We want a crystal among 12 crystals that contain molybdenum whose transverse speed of sound is 3.732 km/s to within 0.070 km/s. Each candidate is calculated separately with LDA in VASP.

Known mean nearest-neighbour distances from earlier calculations, one per candidate:

\begin{tabular}{lrr}
\hline
candidate & structure & mean nearest-neighbour distance (Å) \\
\hline
NaMoSe3 & cubic perovskite & 2.6575 \\
NaMoS3 & cubic perovskite & 2.5225 \\
CrWMo2N4 & P-3m1 & 2.1016 \\
MoSn2 & P6\_222 & 2.8628 \\
TiNiWMo & F-43m & 2.6263 \\
HfMoSi2 & Pmm2 & 2.6177 \\
AlNiWMo & F-43m & 2.6114 \\
Li2ZrMoO6 & R-3 & 1.9285 \\
WMoN2 & Pmm2 & 2.1522 \\
NbMo2 & I4/mmm & 2.7176 \\
TiMo2 & CdI2 type & 2.6598 \\
VMo & CsCl type & 2.6117 \\
\hline
\end{tabular}

Among crystals that contain molybdenum, a larger mean nearest-neighbour distance has mostly gone with a lower transverse speed of sound in earlier results, and the search uses this.

The first candidate is AlNiWMo, with a transverse speed of sound of 2.454 km/s.

The result lies below the target. A crystal with a smaller mean nearest-neighbour distance comes next, CrWMo2N4 (2.1016 Å), and gives 4.727 km/s.

The value is too high. Moving to a larger mean nearest-neighbour distance, we take NaMoS3, whose mean nearest-neighbour distance is 2.5225 Å, and obtain 3.007 km/s.

To raise the value, the next choice has a smaller mean nearest-neighbour distance: WMoN2, with 2.1522 Å, giving 3.693 km/s.

The result meets the target, so this crystal ends the search.